**Adjusting share of In replaced by Al to reach a target lattice parameter c in In4As3P (Pm)**

Target: a lattice parameter c of 6.9655 Å for In4As3P (Pm), within 0.0300 Å. Setting varied: share of In replaced by Al. Method: PBEsol in the unnamed plane-wave code. Only the settings 0, 25, 50, 75 and 100 % can be used here, so any value in between has to be judged from these runs.

At 50 %, the result is 7.1079 Å. Since the value is too high and one run says nothing about direction, we add a run at 25 %, which yields 7.2249 Å. From a linear estimate through the last two points, the target should be reached at roughly 80 %. Running at the nearest setting, 75 %, gives 6.9777 Å. That meets the target within the tolerance, which ends the search after three runs.